This memo covers a search through 12 crystals that contain sodium for a minimum direct gap of 5.269 eV, with a tolerance of 0.200 eV. I run HSE06@PBE calculations in GPAW on one candidate at a time. I did not relax the structures in this step. They had been relaxed with PBE beforehand. Known values of the mean atomic mass for all candidates:

| candidate | structure | mean atomic mass (u) |
|---|---|---|
| Na2TeO | P31m | 47 |
| NaLi3H4 | Pmmm | 6 |
| NaNbO3 | R3m | 33 |
| Na4AgCl5 | Immm | 38 |
| NaAgBrCl | R3m | 62 |
| NaO | Immm | 19 |
| NaLaZr2O6 | I-42m | 44 |
| NaBiTeSe | R3m | 110 |
| Na3SrYSe4 | P-43m | 62 |
| NaNbBi2O6 | P4mm | 63 |
| NaGe2N3 | Cmc2_1 | 35 |
| Na2BrF | P4/mmm | 36 |

Earlier results for crystals that contain sodium show that those with a higher mean atomic mass mostly have a smaller minimum direct gap. This relation guides the choice among the candidates. For NaAgBrCl, the first candidate, I get 3.639 eV. Since the result is below the target, I picked a crystal with a lower mean atomic mass: NaNbO3, at 33 u. It gives 5.316 eV. This is the crystal I was looking for, so the search ends here.